How the biaxial strain in the (001) plane controls the band gap of Ba3ZrHf2O9 (P4/mmm)

Using PBE in SIESTA, we look for the biaxial strain in the (001) plane that brings the band gap of Ba3ZrHf2O9 (P4/mmm) to 3.301 eV, within 0.006 eV. The geometries used here come from an earlier relaxation with PBEsol. Now, runs can be done at -0.5, 0, +0.5 and +1 %, but not at any other setting.

We start at 0 %, which gives 3.289 eV. Too low, but one run alone doesn't show the direction, so we try +1 % next and get 3.206 eV. The last step moved us away from the target, so the next run is at -0.5 %, on the other side. It gives 3.317 eV. The target of 3.301 eV lies between the results for the neighbouring settings -0.5 % and 0 %, and since there is nothing available between them and neither result is within the tolerance, no setting meets the target. The closest is 0 %, with 3.289 eV. A straight line between the two would hit the target at about -0.21 %.